This study searches 11 crystals that contain arsenic for a minimum direct gap of 0.438 eV within 0.030 eV. Each candidate is evaluated in turn with PBE+SOC as implemented in SIESTA 5.4.2. All structures had been optimised with PBEsol before the present calculations. The mean atomic mass, already known for every candidate, is listed below.

<table>
<tr><th>candidate</th><th>mean atomic mass (u)</th></tr>
<tr><td>NaZnAs (P4/nmm)</td><td>54.43</td></tr>
<tr><td>AlBSbAs (R3m)</td><td>58.62</td></tr>
<tr><td>AlBAsN (R3m)</td><td>31.68</td></tr>
<tr><td>AlGaSbAs (R3m)</td><td>73.35</td></tr>
<tr><td>GaAs (zinc blende)</td><td>72.32</td></tr>
<tr><td>AlGa3As3P (Pm)</td><td>61.49</td></tr>
<tr><td>Ga3InAs3P (Pm)</td><td>72.47</td></tr>
<tr><td>Ga2AsP (P3m1)</td><td>61.34</td></tr>
<tr><td>Ga2In4As3P3 (Cm)</td><td>76.37</td></tr>
<tr><td>AlGa2As2P (P3m1)</td><td>57.87</td></tr>
<tr><td>AlInAs2 (R3m)</td><td>72.91</td></tr>
</table>

Among crystals that contain arsenic, previous calculations show that a higher mean atomic mass generally accompanies a smaller minimum direct gap. The selection is informed by this correlation. The search starts with Ga3InAs3P, yielding 0.275 eV. The result is below the target, so Ga2AsP, with a lower mean atomic mass of 61.34 u, is calculated next and gives 0.805 eV. A straight line through the last two results places the target at a mean atomic mass of about 69.05 u. Of the remaining candidates, GaAs (72.32 u) comes closest and gives 0.413 eV. Agreement with 0.438 eV is achieved within the tolerance, identifying this crystal as the one sought.